For Sc2AlGaO6 (P-6m2), the volume per atom should reach 10.31 Å³, within 0.02 Å³. The task is to find the biaxial strain in the (11-20) plane at which this happens. Each run is a PBEsol calculation in VASP 6.6.1. Runs are possible only at the following settings: -3.6, -2.4, -1.2 and 0 %.

A first run is made at -1.2 %. It gives 10.54 Å³. So far the result is too high. Since stretching a crystal usually gives it more volume, the next setting should be -2.4 %. The run with -2.4 % gives 10.42 Å³.

The last two runs define a straight line. This line reaches the target at roughly -3.5 %. The run at the nearest setting, -3.6 %, gives 10.31 Å³. The target of 10.31 Å³ is met within the tolerance. The search took three runs.